# Searching crystals of space group P-4m2 for a given estimated Vickers hardness

Which of 9 crystals of space group P-4m2 has an estimated Vickers hardness of 4.32 GPa, within 0.20 GPa? The estimated Vickers hardness is calculated with PET-OMAD-S in UPET, one candidate at a time.

From earlier calculations, the bulk modulus is known for every candidate:

```
candidate	bulk modulus (GPa)
Al2AsP	76
Ga2PN	114
GaAlSb2	48
In2SbAs	45
Ga2AsP	71
AlBN2	261
AlBAs2	91
In2AsP	59
Al2PN	123
```

For crystals of space group P-4m2, earlier results link a higher bulk modulus to a higher estimated Vickers hardness in most cases, which helps pick the next candidate.

1. The first candidate is In2SbAs, with an estimated Vickers hardness of 3.25 GPa.
2. Below the target. In2AsP has a higher bulk modulus, 59 GPa, and gives 4.22 GPa.

This crystal meets the target of 4.32 GPa, and the search ends after two runs.